At which biaxial strain in the (001) plane does the band gap of Cu2B2SeS3 (C2) reach 2.239 eV, within 0.008 eV? To answer this, we ran TASK calculations in VASP 6.6.1. Before these calculations, all structures had been relaxed with r2SCAN. Runs exist for -2, -1, 0, +1 and +2 % and for no other settings.

We start at 0 %, which gives 2.169 eV. Too low so far. To see which way the value moves, we add a run at +1 %, which gives 2.208 eV.

Going by a straight line through the last two runs, the target should be at about +1.8 %. Running at the nearest setting, +2 %, gives 2.244 eV. That counts as a match for the target, and the search ends here after three runs.

All runs mentioned so far are collected below, in the order they were carried out.

```
strain (%)	band gap (eV)
0	2.169
1	2.208
2	2.244
```